**How to pick, from films with (100) faces, a crystal with a chosen ionisation energy**

We want to find, among 11 films with (100) faces, a crystal with an ionisation energy of 5.477 eV, allowing 0.200 eV either way. The ionisation energy is calculated for one candidate after another with r2SCAN in the unnamed code. The table below lists the mean nearest-neighbour distance of each candidate, taken from earlier calculations.

```json
[
  {"candidate": "AlGa4P5(100)", "crystal structure": "Imm2", "film": "5.8 Å", "mean nearest-neighbour distance (Å)": 2.335},
  {"candidate": "RhP2(100)", "crystal structure": "P2_1/c", "film": "10.6 Å", "mean nearest-neighbour distance (Å)": 2.221},
  {"candidate": "Si2Ge3C(100)", "crystal structure": "Imm2", "film": "9.1 Å", "mean nearest-neighbour distance (Å)": 2.052},
  {"candidate": "YSc2InN4(100)", "crystal structure": "I-4m2", "film": "4.6 Å", "mean nearest-neighbour distance (Å)": 2.178},
  {"candidate": "SrCaTi2O6(100)", "crystal structure": "I-42m", "film": "10.9 Å", "mean nearest-neighbour distance (Å)": 1.977},
  {"candidate": "ScHfTaO6(100)", "crystal structure": "P4_2nm", "film": "9.6 Å", "mean nearest-neighbour distance (Å)": 1.952},
  {"candidate": "InTlS2(100)", "crystal structure": "I4/mcm", "film": "15.5 Å", "mean nearest-neighbour distance (Å)": 2.695},
  {"candidate": "BaCdPF(100)", "crystal structure": "P4/nmm", "film": "13.1 Å", "mean nearest-neighbour distance (Å)": 2.600},
  {"candidate": "AlGaTeO6(100)", "crystal structure": "P-42_1m", "film": "4.6 Å", "mean nearest-neighbour distance (Å)": 1.800},
  {"candidate": "TiWO5(100)", "crystal structure": "Pmn2_1", "film": "5.7 Å", "mean nearest-neighbour distance (Å)": 1.775},
  {"candidate": "LiInO2(100)", "crystal structure": "I4_1/amd", "film": "8.7 Å", "mean nearest-neighbour distance (Å)": 2.132}
]
```

For films with (100) faces, earlier results suggest that a larger mean nearest-neighbour distance usually goes with a lower ionisation energy. This helps us decide which candidate to try.

Starting with SrCaTi2O6(100), we get an ionisation energy of 6.517 eV. To bring the value down toward the target, we try LiInO2(100), with a larger mean nearest-neighbour distance of 2.132 Å. The result is 5.670 eV. This crystal matches the target closely enough, and the search is complete.